Among 11 crystals of space group P6_3mc that contain oxygen, a crystal with a formation energy of -1.2113 eV/atom, within 0.1000 eV/atom, is sought. Each candidate is calculated in turn with MACE-MPA-0 using MACE.

Values of mean nearest-neighbour distance for all candidates are available from previous calculations:

| candidate | mean nearest-neighbour distance (Å) |
|---|---|
| Zn2CdO3 | 2.028 |
| TiSiO4 | 1.658 |
| HfGeO4 | 1.778 |
| AlInCO | 2.008 |
| SiGe6O8 | 1.837 |
| HfSiO4 | 1.684 |
| Ca2SiO4 | 1.785 |
| Li6MgO4 | 1.925 |
| TiSnO4 | 1.836 |
| TiGeO4 | 1.758 |
| MgAg6O4 | 2.185 |

In earlier results for crystals of space group P6_3mc that contain oxygen, the formation energy is mostly higher when the mean nearest-neighbour distance is larger. This relation is used to select the next candidate. The first candidate is Li6MgO4, with a calculated formation energy of -1.9475 eV/atom. Since the value falls short of the target, a crystal with a larger mean nearest-neighbour distance is chosen next. This is Zn2CdO3, at 2.028 Å, which gives -1.3924 eV/atom. With the result too low, the search turns to a larger mean nearest-neighbour distance. MgAg6O4, with 2.185 Å, gives -0.4621 eV/atom. Outcome of the screening: no match. Expected range of mean nearest-neighbour distance, from the results and the search rule: 2.028 Å to 2.185 Å. Untried candidates in that range: none. Closest computed value: -1.3924 eV/atom, for Zn2CdO3.